The task is to find, among 11 films that contain zinc, the one with a band gap of 1.1 eV within 0.1 eV. Calculations with PBE in Quantum ESPRESSO 7.5 treat the candidates one by one. Earlier calculations provide the mean nearest-neighbour distance of every candidate. The table shows these values.

| candidate | crystal structure | film | mean nearest-neighbour distance (Å) |
|---|---|---|---|
| Zn3Te2S(010) | Cm | 18.9 Å | 2.4708 |
| ZnO(110) | rock salt | 7.7 Å | 2.0836 |
| ZnPd3(0001) | P6_3/mmc | 6.8 Å | 2.7320 |
| Mg3Zn2O5(0001) | – | 11 Å, Zn at the surface | 2.0338 |
| MnZnTe2(10-10) | P-3m1 | 7.1 Å | 2.7763 |
| Mg5Zn(10-11) | – | 11 Å, Zn at the surface | 2.9886 |
| ZnS(11-20) | R3m | 5.8 Å | 2.2938 |
| ZnCdO2(010) | Cm | 6.8 Å | 1.9905 |
| ZnCd2Hg2Te5(11-20) | R3m | 9.3 Å | 2.7642 |
| MgZnO2(11-20) | R3m | 9.8 Å | 1.9446 |
| LaZn2InAs(100) | P4/nmm | 4.7 Å | 2.7987 |

For films that contain zinc, earlier results link a larger mean nearest-neighbour distance to a smaller band gap in most cases. The choice of the next candidate follows this trend.

The first result, for Mg3Zn2O5(0001), is 2.0 eV. The value is too high, so Zn3Te2S(010), with a larger mean nearest-neighbour distance of 2.4708 Å, comes next and gives 1.2 eV. This crystal is the one the search looks for, so the search stops here.